At which share of C replaced by Ge does the maximum zone-centre vibration frequency of SiC (zinc blende) reach 809.05 cm⁻¹, within 20.00 cm⁻¹? This was determined by PBEsol calculations in VASP 6.6.1. The setting may take the values 0, 25, 50, 75 and 100 % and no others.

At 50 %, the initial calculation yields 610.13 cm⁻¹. A second run at 0 % is needed to find the direction, since the value so far is too low. It returns 812.47 cm⁻¹. As this lies within the tolerance around the target value, 809.05 cm⁻¹, the search stops here after two runs.